Calculations with LDA in GPAW show at which thickness of a film with (10-10) faces the mean nearest-neighbour distance of AlP (wurtzite) comes to 2.3080 Å, within 0.0020 Å. We can compute results at 6.7, 10, 13.4 and 16.7 Å, and at no other setting.

First, a run at 13.4 Å. It gives 2.3185 Å.

The result exceeds the target. We need a second point to find the direction. At 10 Å we get 2.3078 Å.

This matches the target within the tolerance, so the search ends after two runs.